This entry documents a search for the biaxial strain in the (0001) plane at which ZnCdSn2O6 (R3) attains a mean nearest-neighbour distance of 2.080 Å (tolerance 0.001 Å), using SevenNet-0 in SevenNet 0.13.0. The search is restricted to the computed settings, namely -1, -0.5, 0, +0.5 and +1 %.

The search begins at +0.5 %, where the result is 2.091 Å.
As stretching a crystal usually moves its atoms apart, and the value obtained so far was too high, the search continued with −0.5 %. The result was 2.084 Å.
A straight line through the last two runs reaches the target at about −1.07 %. The nearest available setting is −1 %, which gives 2.080 Å.
The search therefore ends, having required three runs in total.

All of the runs described in this section appear in the table below, ordered as they were performed.

| strain (%) | mean nearest-neighbour distance (Å) |
|---|---|
| 0.5 | 2.091 |
| −0.5 | 2.084 |
| −1 | 2.080 |